### A crystal with a set maximum zone-centre phonon frequency without LO shift among crystals of space group R3m

The aim is to find, among 11 crystals of space group R3m, one with a maximum zone-centre phonon frequency without LO shift of 637 cm⁻¹, within 70 cm⁻¹. Candidates are calculated one by one with PBEsol in the unnamed code. The mean nearest-neighbour distance of every candidate is known from earlier calculations:

| candidate | mean nearest-neighbour distance (Å) |
|---|---|
| AlIn4As2P3 | 2.51 |
| HfTaC | 2.19 |
| AgCSN | 1.54 |
| ZrHfN2 | 2.10 |
| AlGa2In2As5 | 2.49 |
| AuCSN | 1.52 |
| CuCSN | 1.47 |
| Al3In2As3P2 | 2.46 |
| TiTaVC2 | 2.10 |
| Al7Sb6As | 2.62 |
| Al2GaIn2As5 | 2.49 |

In earlier results for crystals of space group R3m, those with a larger mean nearest-neighbour distance mostly have a lower maximum zone-centre phonon frequency without LO shift. The choice of candidate follows this trend.

For AlIn4As2P3, the first candidate, the maximum zone-centre phonon frequency without LO shift comes out as 424 cm⁻¹.

Below the target. Next is Al3In2As3P2, whose mean nearest-neighbour distance is smaller at 2.46 Å, giving 424 cm⁻¹.

This is too low, so the next candidate has a smaller mean nearest-neighbour distance: HfTaC, at 2.19 Å. It gives 659 cm⁻¹.

With this result, the crystal sought is found after three runs.